The aim is the biaxial strain in the (0001) plane at which the strain normal to the plane of BaCaSb4O12 (P-31m) comes to 1.6 %, within 0.2 %. The runs use PBEsol in VASP. The accessible settings are limited to -1.6, -0.8, +0.8 and +1.6 %.

At +1.6 %, the first run yields −1.6 %. It is known that a crystal that is stretched in a plane usually gets thinner across it. The value so far is too low, so the search continues with +0.8 %, which yields −0.8 %. A straight line through the two latest results meets the target near −1.60 %, so the next run uses −1.6 % and gives 1.6 %. The result lies close enough to 1.6 %, within the tolerance, and the search is complete.